The question is at which biaxial strain in its plane the band gap of W2Se3S (single layer) reaches 1.66 eV, within 0.05 eV. Calculations with GFN1-xTB in tblite are used to answer it. Calculations could be carried out only at the following settings: 0, +1.2, +2.4 and +4.8 %.

Starting at 0 %, the calculation yielded 2.08 eV.
Because the first run was made at the extreme setting and its result was too high, the search can proceed in one direction only. The run at +2.4 % followed and gave 1.69 eV.
The target is thus met within the tolerance, and the search concludes.